Search over share of Te replaced by S for a target lattice parameter b in SnPb4Te5 (C2/m)

Goal: find the share of Te replaced by S at which SnPb4Te5 (C2/m) has a lattice parameter b of 4.33 Å within 0.02 Å, using PBEsol calculations in SIESTA. At settings other than 0, 20, 60, 80 and 100 %, no runs can be done.

First run: 80 %, giving 4.25 Å. Since the value is too low and a single run cannot tell the direction, 60 % is tried next, giving 4.32 Å. The target of 4.33 Å is met within the tolerance, and the search is complete after two runs.